You wanted to know what pressure brings the volume per atom of Sr2AlBiO6 (Fm-3m) to 11.944 Å³, give or take 0.030 Å³. I ran r2SCAN calculations in GPAW 26.7.0 to find out. The set-up only allows runs at 0, 3, 6 and 9 GPa, so I can't check any intermediate values.

The first run, at 0 GPa, gave 12.549 Å³. So far the value had come out too high. As pressure lowers the volume per atom, the sensible next step was 6 GPa, and that run gave 12.114 Å³.

Fitting a straight line to the last two runs points to about 8.3 GPa. The run at 9 GPa, as close to that as the settings allow, gave 11.925 Å³. That falls within the tolerance, so no further runs were needed.